**The biaxial strain in the (010) plane needed for a chosen density in TiGe3O8 (C2/m)**

Target: a density of 5.645 g/cm³ for TiGe3O8 (C2/m), with a tolerance of 0.010 g/cm³. We vary the biaxial strain in the (010) plane and calculate each case with PET-OMAD-S+D3(BJ) in UPET. The available runs are at -1, 0, +1 and +2 % only.

The first calculation is at 0 %, and it gives 5.720 g/cm³. The current value is too high, and stretching a crystal usually lowers its density. So the next run uses +2 %. The result is 5.567 g/cm³.

Drawing a line through the last two points puts the target near +1.0 %. We take +1 %, the closest option, and get 5.643 g/cm³. This is close enough to 5.645 g/cm³, within the tolerance. The search ends after three runs.